This entry tracks a search over share of Cu replaced by Ag for CdCu2SnSe4 (I-42m). The target is a mean nearest-neighbour distance of 2.4699 Å within 0.0050 Å, and each run uses PBEsol in VASP. Of all possible settings, only 0, 25, 50, 75 and 100 % can be used in a run.

The search starts at 75 %, which gives 2.5262 Å. The value lies above the target. Since one run cannot tell which direction helps, a second is made at 100 %, with 2.5909 Å.

Fitting a straight line to the last pair of runs points to about 53 %. At 50 %, the nearest setting on offer, the result is 2.4695 Å. This meets the tolerance. Search finished.